We search 10 crystals that contain tellurium for one whose shear modulus equals 29.93 GPa within 0.70 GPa. Each candidate in turn gets a calculation with PBEsol in VASP 6.6.1.

The following table collects the volume per atom of the candidates, as earlier calculations give it.

<table>
<tr><th>candidate</th><th>structure</th><th>volume per atom (Å³)</th></tr>
<tr><td>MgZn3Te2Se2</td><td>P3m1</td><td>26.2</td></tr>
<tr><td>Li3VTe3S</td><td>R3m</td><td>30.5</td></tr>
<tr><td>TaCu3Te4</td><td>P-43m</td><td>25.2</td></tr>
<tr><td>Cd3TeSe2</td><td>P-3m1</td><td>23.9</td></tr>
<tr><td>Zn2AlAgTe4</td><td>I-42m</td><td>28.9</td></tr>
<tr><td>KLaTe2</td><td>R-3m</td><td>37.7</td></tr>
<tr><td>Mg2ZnAl3Sb3Te3</td><td>Cm</td><td>30.4</td></tr>
<tr><td>Cd4TeSeS2</td><td>I-4</td><td>27.8</td></tr>
<tr><td>Mg3Te2S</td><td>P3m1</td><td>29.4</td></tr>
<tr><td>Fe2SbTe</td><td>P-6m2</td><td>16.8</td></tr>
</table>

Earlier results for crystals that contain tellurium show that those with a larger volume per atom mostly have a lower shear modulus, and this guides the choice of the next candidate.

The search starts with Mg3Te2S, whose shear modulus comes out as 12.91 GPa.

This is too low, so the next candidate has a smaller volume per atom: TaCu3Te4, with 25.2 Å³. It gives 23.78 GPa.

The last two points, on a straight line, place the target near a volume per atom of 22.8 Å³. We choose Cd3TeSe2, whose volume per atom of 23.9 Å³ comes closest, and obtain 27.03 GPa.

Since the value is too low, we choose Fe2SbTe, with a smaller volume per atom of 16.8 Å³. The calculation gives 70.83 GPa.

The results collected so far and the rule behind the search point to a volume per atom between 16.8 Å³ and 23.9 Å³. The untried candidates do not reach into this window, so the search closes without a find. Of the crystals computed, Cd3TeSe2 comes closest, with 27.03 GPa.